The runs below search for the biaxial strain in the (001) plane that gives Y3BePS4 (P-43m) a band gap of 3.17 eV, allowing 0.03 eV either way. They were done with PBE0@PBE in GPAW 26.7.0. The geometries were not relaxed with the method used for the values here, but with PBE. The data set contains runs for -4.5, -3, -1.5 and 0 %, and for no other settings.

The search starts at −3 %, where the result is 2.97 eV. Since the value is too low and the direction is not yet known, a second run is made at 0 %. The result is 3.32 eV. A straight line through the last two runs reaches the target at about −1.3 %. The nearest available setting is −1.5 %, which gives 3.15 eV. Since this falls within the tolerance, the search is complete.

For reference, every run mentioned so far is collected in the following table in the order it was carried out.

\begin{tabular}{lr}
\hline
strain (\%) & band gap (eV) \\
\hline
-3 & 2.97 \\
0 & 3.32 \\
-1.5 & 3.15 \\
\hline
\end{tabular}